A crystal with a lattice parameter a of 6.5343 Å, within 0.0400 Å, was sought among 11 crystals with the Heusler structure. The lattice parameter a was calculated for one candidate after another with PBEsol in VASP 6.6.1.

The following table lists the mean atomic mass of each candidate, as already known:

| candidate | mean atomic mass (u) |
|---|---|
| NiCu2Sn | 76.1 |
| TaAgRu2 | 122.7 |
| Ba2AgSb | 126.1 |
| NbAlOs2 | 125.1 |
| GaPt2W | 160.9 |
| Mg2CdAg | 67.2 |
| BeFeCo2 | 45.7 |
| Au2PdSn | 154.8 |
| MgZn2Au | 88.0 |
| MnGaNi2 | 60.5 |
| FeRu2Sn | 94.2 |

The candidates were chosen with the help of earlier results for crystals with the Heusler structure, in which a higher mean atomic mass mostly goes together with a larger lattice parameter a.

1. The first candidate taken was BeFeCo2, and its lattice parameter a came out as 5.3783 Å.
2. To bring the result up, TaAgRu2 was taken next, as its mean atomic mass of 122.7 u is higher. It gave 6.2265 Å.
3. By a linear estimate through the last two results, the target lies at a mean atomic mass of about 150.6 u. Among the remaining candidates, Au2PdSn is closest, at 154.8 u, and gave 6.5429 Å.

This agrees with the target of 6.5343 Å within the tolerance, and the search was concluded with this crystal. In total, three runs were made.